# Tuning the band gap of TiSn2Pb3O9 (Pm) by changing the biaxial strain in the (001) plane

For TiSn2Pb3O9 (Pm), we looked for the biaxial strain in the (001) plane at which the band gap was 1.45 eV, give or take 0.01 eV. We ran AM05 in SIESTA at one setting after another. We did not relax the structures in this step. They had already been relaxed with PBEsol. We restricted ourselves to -0.8, 0, +0.8 and +1.6 %, because no calculations could be carried out at any other setting.

We started at +1.6 % and got 1.35 eV. We had started at one end of the range, and the result there was already too low. Because no setting lay further out on that side, the search could only continue in the other direction. The next run used 0 % and returned 1.50 eV. The last two runs defined a straight line, which met the target at about +0.53 %. We chose +0.8 % as the nearest setting, and it gave 1.46 eV. This met the target of 1.45 eV within the tolerance, so we stopped.